**ZrTiS6 (single layer): setting the band gap by biaxial strain in its plane**

The question is which biaxial strain in its plane brings the band gap of ZrTiS6 (single layer) to 0.736 eV, within 0.009 eV. Calculations with PBE in PySCF answer it. The geometries are PBEsol-relaxed. The set of possible settings is limited to 0, +1.5, +3 and +4.5 %.

The search starts at 0 %. The result is 0.631 eV. The first setting lay at the edge of the range. The resulting value was too low. The search could only continue in one direction. It continued with +3 %. The value there is 0.752 eV.

The runs at 0 % and +3 % bracket the target. So +1.5 %, in between, comes next. It gives 0.707 eV. The results for +1.5 % and +3 % straddle 0.736 eV. These settings are neighbours. Neither result is close enough. +3 % gives the nearest value, 0.752 eV. A straight line between the two results meets the target near +2.5 %.